We want to find the biaxial strain in the (0001) plane at which SiGe (P3m1) attains a volume per atom of 21.585 Å³, to within 0.050 Å³. This is done with a series of calculations using PBEsol in VASP. In answering it, we can draw only on calculations at 0, +1, +2 and +3 %, the settings at which runs are possible.

At 0 %, the initial run gives a value of 21.246 Å³. The result up to this point is too low. It is known that stretching a crystal usually gives it more volume, so the setting has to be shifted accordingly, and with +1 % the calculation gives 21.600 Å³.

Since this is within the tolerance, no further runs are needed, and the search ends after two runs. By interpolating between the results, we estimate that 21.585 Å³ exactly would correspond to about +0.96 %.